**Finding the biaxial strain in the (10-10) plane that gives AlCu (R-3m) a target density**

Here we search for the biaxial strain in the (10-10) plane that brings the density of AlCu (R-3m) to 5.47 g/cm³ within 0.01 g/cm³, using PET-MAD-S 1.6 in UPET 0.3.1. We can only run the calculation at the following settings: 0, +0.8, +1.6 and +2.4 %.

We start at 0 % and obtain 5.62 g/cm³. The value so far is too high. Since stretching a crystal usually lowers its density, the next run uses +1.6 %, which gives 5.52 g/cm³. A straight line through the last two runs reaches the target at about +2.40 %. The nearest setting available is +2.4 %, and it gives 5.47 g/cm³. Since this lies within the tolerance, we stop here.